Question: at which biaxial strain in the (10-10) plane does the mean nearest-neighbour distance of Rh3Ru7 (P3m1) reach 2.6686 Å, within 0.0020 Å? We answer this with PET-MAD-S 1.6 calculations in UPET 0.3.1. Runs can be done at 0, +1, +2 and +3 % and nowhere else. Any answer has to come from one of these settings.

We start at +1 %. The result is 2.6515 Å. The last result is too low. The relevant physics is that stretching a crystal usually moves its atoms apart. +3 % lies on the side this suggests. Its result is 2.6688 Å. The result falls within the tolerance. The search is done, with two runs in total.